My aim is a crystal among 11 films that contain tungsten with a surface energy of 3.106 J/m², give or take 0.050 J/m². I run PET-OMAD-S calculations in UPET 0.3.1 for one candidate after another. Here are the known values of the mean nearest-neighbour distance for the candidates, taken from earlier calculations.

| candidate | crystal structure | film | mean nearest-neighbour distance (Å) |
|---|---|---|---|
| V4W3(001) | I4/mmm | 10.6 Å | 2.57 |
| NbWO4(010) | Cmmm | 10.7 Å | 1.96 |
| TaWN2(11-20) | P-6m2 | 5.8 Å | 2.08 |
| TaW(010) | Cmmm | 4.6 Å | 2.66 |
| TiTa2W3(100) | P2/m | 11.2 Å | 2.65 |
| TaW2Mo2(010) | Fmm2 | 9.1 Å | 2.68 |
| W3Mo(010) | P2_1/m | 4.4 Å | 2.59 |
| W2Mo3(100) | C2/m | 19.4 Å | 2.65 |
| W2MoSi6(001) | C222 | 13.2 Å | 2.50 |
| CuW(110) | P4/mmm | 7.5 Å | 2.54 |
| W4Mo3(110) | I4/mmm | 4.4 Å | 2.58 |

To choose the next candidate, I relied on earlier results for films that contain tungsten: in these, a larger mean nearest-neighbour distance mostly comes with a higher surface energy.

I started with TiTa2W3(100). Its surface energy comes out as 3.234 J/m².

The value is above the target. I therefore chose W3Mo(010), with its smaller mean nearest-neighbour distance of 2.59 Å, and got 3.230 J/m².

Since the result is too high, I moved to CuW(110), whose mean nearest-neighbour distance is smaller at 2.54 Å. The result is 2.618 J/m².

A straight line through the last two results puts the target at a mean nearest-neighbour distance of about 2.58 Å. Of the remaining candidates, W4Mo3(110) comes nearest (2.58 Å), and it gives 3.148 J/m².

I therefore ended the search here, since this is the crystal I set out to find.